Tuning the band gap of Si7SnC8 (Cm) by shear strain between [001] and [010]

This search looks for the shear strain between [001] and [010] giving Si7SnC8 (Cm) a band gap of 2.342 eV, with a tolerance of 0.020 eV. Each run is an LAK calculation in VASP. The geometries used here come from an earlier relaxation with r2SCAN. The set-up allows 0, +1.5, +3 and +4.5 % only, so any answer has to come from one of these.

Starting at +4.5 %, the result is 2.041 eV. As the opening run used the end-most setting and the result was too low, the search can only go one way from here. +3 % gave 2.173 eV. Drawing a straight line through the last two points puts the target near +1.1 %. We run the nearest available setting, +1.5 %, and get 2.287 eV. Going the right way, though not yet far enough. At 0 % the result is 2.375 eV. Neither 0 % nor +1.5 % is close enough, although 2.342 eV lies between their results and no setting exists in between. The nearer of the two is 0 %, at 2.375 eV. A linear estimate gives roughly +0.6 % for the target.